We want the band gap of BiSbTe3 (single layer) to come to 0.76 eV, give or take 0.01 eV, and we look for the biaxial strain in its plane that does this. Each run is a WC calculation in GPAW. Keep in mind that the structures were not relaxed with the same method: the relaxation was done with PBEsol. Keep in mind that runs are possible only at 0, +0.75, +1.5 and +3 %.

The starting run at 0 % comes out at 0.85 eV.

With the first run at one end of the range giving too high a value, the search can only continue toward the other end. The next step is +0.75 %, which yields 0.77 eV.

This matches the target of 0.76 eV within the tolerance, so the search stops after two runs.